Search among films that contain aluminium for a target minimum direct gap

The minimum direct gap is calculated with PBE in GPAW for one candidate at a time, until one of 11 films that contain aluminium gives 3.25 eV within 0.08 eV. For each candidate, the mean nearest-neighbour distance from previous calculations is shown in the table below.

| candidate | crystal structure | film | mean nearest-neighbour distance (Å) |
|---|---|---|---|
| GaAlP2(11-20) | P3m1 | 7.7 Å | 2.35 |
| Al2GaIn2As5(010) | Cm | 6.3 Å | 2.51 |
| AlIn2As3(11-20) | P3m1 | 6.4 Å | 2.56 |
| AlN(001) | rock salt | 8.1 Å | 2.03 |
| AlIn2P3(11-20) | P3m1 | 8.2 Å | 2.45 |
| Al2GaAsP2(010) | Imm2 | 5.9 Å | 2.38 |
| Al4SbAsP2(010) | Cm | 8.1 Å | 2.41 |
| Al3AsP2(11-20) | P3m1 | 9.9 Å | 2.38 |
| AlCuS2(110) | I-42d | 3.8 Å | 2.23 |
| AlInAs2(11-20) | R3m | 4.2 Å | 2.48 |
| AlSb(110) | zinc blende | 13.2 Å | 2.68 |

Earlier results for films that contain aluminium show that those with a larger mean nearest-neighbour distance mostly have a smaller minimum direct gap. This is used to guide the choice of candidates.

A minimum direct gap of 1.29 eV is obtained for AlSb(110), the first candidate. The result is too low. AlCuS2(110), whose mean nearest-neighbour distance is smaller at 2.23 Å, follows and gives 2.77 eV. A straight line through the last two points meets the target at a mean nearest-neighbour distance of about 2.08 Å. The nearest remaining crystal is AlN(001) (2.03 Å), which gives 3.25 eV. This matches 3.25 eV within the tolerance, so the search is concluded with this crystal.